Using the unnamed code with LDA, we change the biaxial strain in the (100) plane for MnFeNiPt (P4mm) until its density lies within 0.040 g/cm³ of 12.999 g/cm³. Calculations are limited to the settings -1.5, 0, +1.5 and +3 %.

The first run, at 0 %, gives 12.765 g/cm³.

So far the result is too low, and stretching a crystal usually lowers its density. The search therefore moves to -1.5 % and obtains 13.016 g/cm³.

That meets the target 12.999 g/cm³ within the tolerance. Search complete after two runs.

Between the runs, interpolation gives about -1.40 % for a value of exactly 12.999 g/cm³.